I looked for the biaxial strain in the (100) plane at which WMo2TeO12 (P4) has a band gap of 1.039 eV, allowing 0.006 eV either way, using r2SCAN in the unnamed code. The calculations can only be carried out at -2.25, -1.5, -0.75 and 0 %, so the answer is limited to these settings.

I began at −2.25 %, which gave 1.087 eV. With the extreme setting of the first run giving too high a result, every remaining candidate lay on a single side of it. Of these, −0.75 % was tried next, and the calculation returned 1.025 eV. The target therefore lies between the results at −2.25 % and −0.75 %, so the next run was at −1.5 %, between the two. It gave 1.055 eV. I was not able to find a setting that reaches the target. The results for −1.5 % and −0.75 %, which are adjacent among the available settings, bracket 1.039 eV without either being within the tolerance. The closest result is that of −0.75 %, 1.025 eV. On a straight line between the two, the target would be reached at about −1.10 %.